Using VASP 6.6.1 at the LDA level, we search for the share of Sn replaced by Ge at which Sn2SeS3 (R-3m) attains a mean nearest-neighbour distance of 2.587 Å, to within 0.008 Å. No settings other than 0, 25, 50, 75 and 100 % were included in the calculations.

At 50 %, the first run returns 2.459 Å. With the result too low and only one point available, the trend cannot be inferred, so we also calculate at 25 %, obtaining 2.499 Å.

Moving further in the same direction, to 0 %, is required, as the last step did not go far enough. The result is 2.582 Å. The result agrees with 2.587 Å to within the tolerance, so the search ends here, after three runs in total.